In this exercise we ask at which biaxial strain in the (0001) plane the volume per atom of ZnHgS2 (P3m1) reaches 21.80 Å³, within 0.04 Å³. We answer it with LDA calculations in VASP 6.6.1. Only the settings -1.6, -0.8, 0, +0.8 and +1.6 % are open to us, so we work with these.

As a starting point we take 0 %, which gives 21.59 Å³.
The current value is too low, and stretching a crystal usually gives it more volume. Both together point to +0.8 % as the next setting. Running it gives 21.79 Å³.
We are within the tolerance now, and the search stops.